The density of GeSnO4 (Cmmm) was to be brought to 6.708 g/cm³, within 0.020 g/cm³, by choice of the biaxial strain in the (001) plane. The runs used PBEsol in VASP. No runs were possible between or beyond the listed settings, which were -2, -1, 0, +1 and +2 %.

The run at 0 % came first and gave 6.547 g/cm³. The result up to this point was too low, and stretching a crystal usually lowers its density. The search therefore went on with −2 %, which gave 6.715 g/cm³. The value lay within the tolerance, which ended the search. Interpolated between the runs, exactly 6.708 g/cm³ would have been reached at about −1.92 %.